For TiH (P4_2/mmc), the goal is a mean nearest-neighbour distance of 1.857 Å within 0.001 Å, and the biaxial strain in the (001) plane that gives it is sought through r2SCAN calculations in GPAW. Only the settings -2.4, -1.2, 0, +1.2 and +2.4 % were available for the runs.

At 0 %, the first run yields 1.863 Å.

With the value too high, the choice of the next setting follows from the fact that stretching a crystal usually moves its atoms apart. It is -1.2 %, with a result of 1.857 Å.

That result lies close enough to 1.857 Å, so no further run is needed.